The goal is a crystal with an ionisation energy of 6.319 eV. A deviation of up to 0.080 eV is accepted. There are 13 sheets that contain bismuth to choose from. We calculate them one by one with PBE+D3(BJ) in VASP 6.6.1.

The band gap of each candidate is known from earlier calculations. The values are listed below.

| candidate | form | band gap (eV) |
|---|---|---|
| Bi2BrClO2 | 2 layers | 2.41 |
| Bi2Te2Se | parallel, Te over Te | 0.69 |
| LiBiBr2Cl2 | 5 layers | 2.62 |
| BiSb3Te5Se | 2 layers | 0.36 |
| BiSbTe3 | turned 180°, Te over a deeper Te | 0.52 |
| BiSb3Te6 | 3 layers | 0.30 |
| AgBiP2Se6 | 2 layers | 1.37 |
| Bi4Te5Se | 2 layers | 0.51 |
| Ta2GaBiSe8 | single layer | 0.43 |
| BiIO | 2 layers | 1.58 |
| BiSb5Te6Se3 | single layer | 0.68 |
| Bi4Te4SeS | 2 layers | 0.53 |
| Bi2S2O | 2 layers | 0.66 |

Among sheets that contain bismuth, earlier results link a larger band gap to a higher ionisation energy in most cases. This guides the search.

BiSbTe3 is calculated first. It gives 4.817 eV. Since the result is too low, Bi2BrClO2 comes next. Its band gap of 2.41 eV is larger. The calculation gives 7.229 eV. By a straight line through the last two results, the target needs a band gap of about 1.70 eV. We pick BiIO, whose band gap of 1.58 eV is closest. It gives 6.264 eV. The crystal matches the target within the tolerance. The search ends.